My goal was a volume per atom of 16.37 Å³ for GeSnCS (R3m), within 0.30 Å³, by adjusting the pressure. I did the calculations in GPAW 26.7.0 at the PBEsol level. Any run I do has to be at one of 0, 4, 8 and 16 GPa, as no other settings are possible.

I started at 0 GPa and got 18.89 Å³. The value so far was too high. Since pressure lowers the volume per atom, I knew which side to go to, and the next run at 8 GPa gave 17.12 Å³. I was heading the right way but hadn't reached the target, so I tried 16 GPa next. The result was 15.85 Å³. I ended without a setting that works. 8 GPa and 16 GPa are adjacent settings whose results bracket 16.37 Å³, yet both miss the tolerance. 16 GPa comes closest at 15.85 Å³, and interpolating linearly puts the target near 12.7 GPa.